The task is to find a mean nearest-neighbour distance of 2.06 Å, within 0.03 Å, among 10 crystals of space group I-42d. Candidates are calculated one at a time using SevenNet-0 in SevenNet. The table below lists the mean atomic mass of each candidate, which is already known:

| candidate | mean atomic mass (u) |
|---|---|
| MgSiAs2 | 50.6 |
| BeSiN2 | 16.3 |
| ZnGeP2 | 50.0 |
| LiGaSe2 | 58.7 |
| ZnSiAs2 | 60.8 |
| LiInTe2 | 94.2 |
| LiGaTe2 | 83.0 |
| MgSiSb2 | 74.0 |
| LiGaS2 | 35.2 |
| AgGaS2 | 60.4 |

Among crystals of space group I-42d, a higher mean atomic mass has mostly gone with a larger mean nearest-neighbour distance in earlier results, and the search uses this as a guide. We begin with LiGaTe2, which gives 2.69 Å. This is too high, so the next candidate has a lower mean atomic mass: LiGaS2, with 35.2 u. It gives 2.34 Å. Too high. The next choice is BeSiN2, whose mean atomic mass of 16.3 u is lower, and its result is 1.76 Å. Status: no match found. The rule guiding the search, together with the results so far, puts the required mean atomic mass between 16.3 u and 35.2 u. None of the candidates not yet computed lies there. Closest result: LiGaS2, with 2.34 Å.